Which of these 16 crystals of two elements has a density of 6.41 g/cm³, to within 0.60 g/cm³? We find out by calculating candidates one after another with PBE in VASP. The table gives the mean atomic mass of each candidate, which is known in advance.

| candidate | structure | mean atomic mass (u) |
|---|---|---|
| Li2Si3 | P-3m1 | 19.63 |
| Al7N | P-6m2 | 25.36 |
| CsH6 | P6/mmm | 19.85 |
| Ca3Bi | Cu3Au type | 82.30 |
| Be2S3 | I4/mmm | 22.84 |
| BeS | Cmcm | 20.54 |
| GeSe2 | fluorite | 76.86 |
| Si2P | Pa-3 | 29.05 |
| Zr3S2 | Immm | 67.56 |
| SiC | P3_221 | 20.05 |
| FePt5 | P-6m2 | 171.87 |
| Zr3O2 | P-3m1 | 61.13 |
| Sn3Cl5 | Pm-3m | 66.67 |
| Ti4C | I4/mmm | 40.70 |
| AlH4 | P6/mmm | 6.20 |
| W5B | F-43m | 155.00 |

The choice is guided by earlier results for crystals of two elements, where a higher mean atomic mass usually came with a higher density.

Our first run is on Li2Si3, which gives 2.26 g/cm³. Since the value is too low, we try Zr3O2, which has a higher mean atomic mass of 61.13 u. Result: 6.24 g/cm³. This crystal fits the requirement, which wraps up the search after two runs.